There are 12 crystals of three elements to choose from. We want one whose formation energy is -2.3163 eV/atom, to within 0.0900 eV/atom. The formation energy is calculated for each candidate in turn, with VASP at the r2SCAN level. The table below gives the known mean atomic mass of each candidate.

| candidate | structure | mean atomic mass (u) |
|---|---|---|
| BaPdO3 | P6_3/mmc | 58.3 |
| BaTiO3 | P4mm | 46.6 |
| HfSnSe4 | Cmmm | 102.2 |
| Si14GeSn | Cm | 36.5 |
| PdSbTe | P2_13 | 118.6 |
| AuIrSe2 | R-3m | 136.8 |
| Ir3WO8 | P2/m | 74.0 |
| TiTaSi2 | P2_1/m | 71.2 |
| MnAu2Sn | Heusler | 141.9 |
| V2MoO8 | Cmm2 | 29.6 |
| ZrAl2Ru | F-43m | 61.6 |
| CoNi2Pt12 | I4/m | 167.8 |

Among crystals of three elements, a higher mean atomic mass mostly goes with a higher formation energy. This comes from earlier results. It helps us pick the next candidate. For Ir3WO8, the first candidate, we get -1.2208 eV/atom. This is too high. So we pick a crystal with a lower mean atomic mass: V2MoO8, at 29.6 u. It gives -2.3187 eV/atom. The result is close enough to the target. So this crystal is the one we wanted.